We searched among 12 crystals that contain aluminium for one with an elastic constant C13 of 62.54 GPa, within 4.00 GPa, calculating the elastic constant C13 with MACE-MPA-0+D3(BJ) in MACE 0.3.16 for one candidate at a time.

For each candidate, the formation energy obtained in earlier calculations is given in the table below.

```
candidate             formation energy (eV/atom)
AlIn3Bi4 (P3m1)                             0.12
AlTlSb2 (P-4m2)                             0.06
La2AlGaO6 (R-3)                            −3.26
AlCd2AgTe4 (I-42m)                         −0.31
AlIn7Te2Se3S3 (P3m1)                       −0.48
Al2AsP (R3m)                               −0.50
YAlS3 (R32)                                −1.60
Al2CdSnO6 (P-3m1)                          −2.24
AlGa2Sb3 (P3m1)                            −0.10
YScAl2O6 (R3)                              −3.40
CaHfAl2O6 (P4/mmm)                         −3.15
AlGaSeS (P3m1)                             −0.72
```

Among crystals that contain aluminium, earlier results indicate that a higher formation energy is mostly accompanied by a lower elastic constant C13. This relation was used to select the next candidate.

The first candidate, AlIn7Te2Se3S3, gives an elastic constant C13 of 10.95 GPa.

The value falls short of the target, and we therefore selected Al2CdSnO6, whose formation energy of −2.24 eV/atom is lower. Its calculation gives 104.97 GPa.

Going by a linear estimate through the last two results, the target lies at a formation energy near −1.45 eV/atom. Among the remaining crystals, YAlS3 is closest with −1.60 eV/atom, and it gives 64.72 GPa.

With agreement within the tolerance, this crystal is the one sought, found after three runs.